A crystal of specified shear modulus from crystals that contain oxygen

Which of 9 crystals that contain oxygen has a shear modulus of 48.6 GPa, within 4.0 GPa? The shear modulus is calculated with HISS in the unnamed plane-wave code, one candidate at a time. For each candidate, the mean nearest-neighbour distance from earlier calculations is as follows.

<table>
<tr><th>candidate</th><th>structure</th><th>mean nearest-neighbour distance (Å)</th></tr>
<tr><td>SrCaGe2O6</td><td>Pmma</td><td>2.017</td></tr>
<tr><td>CaSiO3</td><td>cubic perovskite</td><td>1.923</td></tr>
<tr><td>Cd2SeO</td><td>P-4m2</td><td>2.370</td></tr>
<tr><td>SiGeSn2O8</td><td>I-4m2</td><td>1.736</td></tr>
<tr><td>TiZn2GeO6</td><td>R3</td><td>1.885</td></tr>
<tr><td>HfZn2SiO6</td><td>R3</td><td>1.850</td></tr>
<tr><td>Y3InO</td><td>Pm-3m</td><td>2.580</td></tr>
<tr><td>Y3GaO</td><td>Pm-3m</td><td>2.535</td></tr>
<tr><td>Y3AlO</td><td>Pm-3m</td><td>2.552</td></tr>
</table>

Earlier results for crystals that contain oxygen show that a larger mean nearest-neighbour distance mostly goes with a lower shear modulus. This guides the choice among the candidates. The first candidate is Y3AlO, with a shear modulus of 56.7 GPa. Too high, hence a larger mean nearest-neighbour distance. Y3InO, at 2.580 Å, gives 50.8 GPa. With the result inside the tolerance of the target, this crystal is the one sought. The search took two runs.